The target is a mean nearest-neighbour distance of 1.6420 Å for SiO2 (P6_222), within 0.0006 Å. To find the biaxial strain in the (10-10) plane that gives it, runs with Tersoff in LAMMPS 22 Jul 2025 were made. Calculations can only be run at -0.8, 0, +0.8 and +1.6 %.

With the first setting, 0 %, the value is 1.6379 Å. Because stretching a crystal usually moves its atoms apart, a value that is too low calls for a move toward +1.6 %. The run there gives 1.6433 Å. The target lies between the results at 0 % and +1.6 %, so the next run is at +0.8 %, between them. It gives 1.6405 Å. The search ends without a match. Between +0.8 % and +1.6 %, which are neighbours among the available settings, the target of 1.6420 Å is bracketed, yet both results miss the tolerance. The nearer one belongs to +1.6 % (1.6433 Å), and linear interpolation puts the target at about +1.23 %.